## Identifying crystals that contain cobalt with a target net spin moment per atom

Which of 9 crystals that contain cobalt has a net spin moment per atom of 0.36 μB, within 0.07 μB? To answer this, the net spin moment per atom is calculated candidate by candidate at the PBE level using VASP 6.6.1. The calculations employ structures relaxed in advance with PBEsol.

The table below gives the density of states at the Fermi level of each candidate, taken from previous calculations.

```
candidate	structure	DOS at the Fermi level (states/eV per atom)
FeCo2Ni3	C2/m	1.041
MnFe2Co	P4/mmm	1.010
Fe4Co4CN	P4/mmm	1.135
Fe3Co2Ni2	Cm	1.055
Mn2FeCo	P4/mmm	0.815
CoPdGe2	Pmm2	0.641
LaCo2As2	I4/mmm	0.493
FeCoSb4	P2/m	0.414
MnCoSb4	P2/m	0.420
```

Previous results for crystals that contain cobalt reveal a positive correlation: those with a higher density of states at the Fermi level mostly exhibit a larger net spin moment per atom. This informs the order of evaluation. The first candidate, MnFe2Co, gives a net spin moment per atom of 1.86 μB. Since the result lies above the target, the next candidate should have a lower density of states at the Fermi level. The choice is MnCoSb4 (0.420 states/eV per atom), giving 0.31 μB. Agreement with 0.36 μB is achieved within the tolerance, identifying this crystal as the one sought.